We look for the biaxial strain in the (001) plane that gives TaAl2W3Mo2 (C2) a density of 12.996 g/cm³, within 0.010 g/cm³. Each run is a PET-OMat-S calculation in UPET 0.3.1. Pick the setting from this list: -1.5, -1, -0.5 and 0 %. Other values cannot be run.

We start at 0 %. The result is 12.807 g/cm³. So far the result is too low. We use a known fact here: stretching a crystal usually lowers its density. This points to −0.5 %, which gives 12.901 g/cm³.

A straight line through the last two runs reaches the target at about −1.01 %. The nearest available setting is −1 %. It gives 12.995 g/cm³. The result is within the tolerance. The search is done.